### Searching crystals that contain molybdenum for a target elastic constant C33

For 9 crystals that contain molybdenum, an elastic constant C33 of 66.80 GPa is sought, within 0.80 GPa. One candidate at a time is calculated, using LDA in CP2K 2026.2. Values of formation energy from earlier calculations are available for all candidates. They are shown here.

```
candidate,formation energy (eV/atom)
Mo4Te7Se (P3m1),-0.257
MoS2 (P6_3/mmc),-1.108
MoTeSe (P-6m2),-0.411
MoTe2 (P6_3/mmc),-0.213
MoTeSe (R3m),-0.417
CrMoSe4 (P-6m2),-0.584
MoTeSe (P6_3mc),-0.419
TiMoS4 (P-6m2),-1.237
TiMoSeS3 (P3m1),-1.137
```

Among crystals that contain molybdenum, a higher formation energy has mostly been found together with a lower elastic constant C33. The choice of candidates is guided by this.

The first choice is Mo4Te7Se, with a result of 50.66 GPa.

Too low a value is found. Next comes TiMoSeS3, whose formation energy is lower, at −1.137 eV/atom. The result is 59.81 GPa.

This is too low. So a crystal with a lower formation energy is taken next: TiMoS4, with −1.237 eV/atom. It gives 66.26 GPa.

This crystal meets the requirement. The search is finished after three runs.